### Matching a wanted ionisation energy among films that contain phosphorus

Among 12 films that contain phosphorus, one is sought whose ionisation energy is 5.41 eV, within 0.05 eV. Each candidate is calculated in turn, using PBEsol in GPAW 26.7.0. Earlier calculations give the band gap for every candidate. They are listed below.

```json
[
  {"candidate": "BaZn2P2(101)", "crystal structure": "I4/mmm", "film": "3.8 Å", "band gap (eV)": 0.684},
  {"candidate": "Cd4SbPCl2(11-20)", "crystal structure": "–", "film": "9 Å, Sb at the surface", "band gap (eV)": 0.738},
  {"candidate": "Cd2P3I(001)", "crystal structure": "C2/c", "film": "7.4 Å", "band gap (eV)": 0.259},
  {"candidate": "BaCdPF(100)", "crystal structure": "P4/nmm", "film": "8.6 Å", "band gap (eV)": 1.165},
  {"candidate": "In5P3N2(100)", "crystal structure": "Imm2", "film": "7.8 Å", "band gap (eV)": 0.859},
  {"candidate": "Cd2PI(11-20)", "crystal structure": "P3m1", "film": "8.7 Å", "band gap (eV)": 1.357},
  {"candidate": "In2CuPS2(100)", "crystal structure": "I-4m2", "film": "8.0 Å", "band gap (eV)": 0.324},
  {"candidate": "AlInP2(11-20)", "crystal structure": "P3m1", "film": "14.0 Å", "band gap (eV)": 1.219},
  {"candidate": "Be3Si3SbP5(11-20)", "crystal structure": "–", "film": "11 Å, Sb at the surface", "band gap (eV)": 0.200},
  {"candidate": "GaP(11-20)", "crystal structure": "wurtzite", "film": "5.8 Å", "band gap (eV)": 1.064},
  {"candidate": "AlInAsP(11-20)", "crystal structure": "R3m", "film": "8.2 Å", "band gap (eV)": 1.242},
  {"candidate": "Cd2SiSnP4(100)", "crystal structure": "I-4", "film": "5.8 Å", "band gap (eV)": 0.978}
]
```

Earlier work on films that contain phosphorus gives a rule. A larger band gap mostly means a higher ionisation energy. The search follows this rule.

The first candidate is Be3Si3SbP5(11-20). Its ionisation energy comes out as 4.95 eV. The result is too low. The next candidate is BaZn2P2(101), with a larger band gap of 0.684 eV. It gives 4.12 eV. The value for BaZn2P2(101) does not follow the rule of thumb. It moved away from the target. Other factors besides the band gap matter. The search continues. Since the result is below the target, a crystal with a larger band gap is chosen next. This is AlInAsP(11-20), whose band gap is 1.242 eV, and its result is 5.38 eV. This crystal fits. Three runs were made in all.